The question here is which of 10 crystals that contain thallium has a net spin moment per atom of 1.7 μB, within 0.1 μB. The net spin moment per atom is calculated one candidate at a time with PBE in VASP. Previous calculations have established the mean nearest-neighbour distance of each candidate. These values are collected here.

\begin{tabular}{lr}
\hline
candidate & mean nearest-neighbour distance (Å) \\
\hline
CrTl2Ni3Se4 (P-4m2) & 2.58 \\
TlFe3S3 (P6\_3/m) & 2.43 \\
NaEuTl2 (P4/mmm) & 3.33 \\
LiTl2FeF6 (P-3m1) & 2.19 \\
K2VTlF6 (Fm-3m) & 2.28 \\
La3V3Tl2C2 (P-4m2) & 2.46 \\
MnTl2CoBr6 (P-3m1) & 2.78 \\
LiTi4TlO8 (F-43m) & 2.07 \\
TlCo3N (Pm-3m) & 2.10 \\
CrTlS2 (R3m) & 2.59 \\
\hline
\end{tabular}

The choice of candidates is guided by earlier results for crystals that contain thallium, in which a larger mean nearest-neighbour distance mostly came with a larger net spin moment per atom. A first calculation, for LiTi4TlO8, yields 0.1 μB. Since the value is too low, the next candidate is MnTl2CoBr6, with a larger mean nearest-neighbour distance of 2.78 Å. Its result is 0.8 μB. That is below the target, so we choose NaEuTl2, whose mean nearest-neighbour distance of 3.33 Å is larger. It gives 1.8 μB. This crystal is the one sought, and the search ends with three runs in total.